Let's find the strain along [001] under uniaxial stress at which the mean nearest-neighbour distance of Bi2SeO2 (I4/mmm) hits 2.5379 Å, within 0.0004 Å. We use VASP 6.6.1 with PBE for each run. The settings we can run are -1.5, -0.75, 0, +0.75 and +1.5 %, and those are the only ones available to us.

First we try -1.5 %. The result is 2.5341 Å. The value so far is too low. We know that stretching a crystal usually moves its atoms apart, so the next setting should be on the side this points to. That is -0.75 %, and it gives 2.5360 Å. Putting a straight line through the last two results puts the target at roughly 0.00 %. The closest setting is 0 %, and there we get 2.5381 Å. That is within the tolerance, and the search stops after three runs.